Finding the biaxial strain in the (001) plane at which Hg8Te7Se (Pmm2) reaches a given density

Search for the biaxial strain in the (001) plane that brings the density of Hg8Te7Se (Pmm2) to 7.80 g/cm³, within 0.01 g/cm³, using PBEsol calculations in VASP 6.6.1. Only -2.4, -1.2, 0, +1.2 and +2.4 % can be run, and nothing else is available.

Began at 0 % and got 7.89 g/cm³.

+2.4 % next, because the value is too high and stretching a crystal usually lowers its density. Result: 7.80 g/cm³. Inside the tolerance, so search finished. Total: two runs.